For SiGe (P-6m2), I want to know at which biaxial strain in the (0001) plane the elastic constant C33 equals 173.3 GPa to within 1.0 GPa. I run Quantum ESPRESSO with PBEsol at a series of settings to find out. For this question I am limited to the settings 0, +1.2, +2.4 and +3.6 %, and I cannot place runs between them.

At 0 % I get 189.8 GPa. Since the first value, taken at one end of the available settings, was too high, the remaining candidates all lie on a single side. Next comes +2.4 %, and it gives 173.7 GPa. That is close enough to the target of 173.3 GPa, and the search ends here.